At which share of Pb replaced by Sr does PbS (rock salt) have a transverse speed of sound of 1.894 km/s, within 0.040 km/s? Calculations with PET-OMAD-S in UPET 0.3.1 provide the answer. Runs exist for 0, 25, 75 and 100 % and for no other settings, so the question has to be answered on this grid.

We start at 25 % and obtain 2.014 km/s. We are above the target, and with only one run the way forward is not clear. At 100 % the value is 2.934 km/s.

That step went in the wrong direction. A run on the other side, at 0 %, yields 1.808 km/s. No setting meets the tolerance. The target of 1.894 km/s falls between the results for the neighbouring settings 0 % and 25 %, and there is no setting between these two to try. Of the two, 0 % comes closer, giving 1.808 km/s. Interpolating linearly, we would expect the target near 10 %.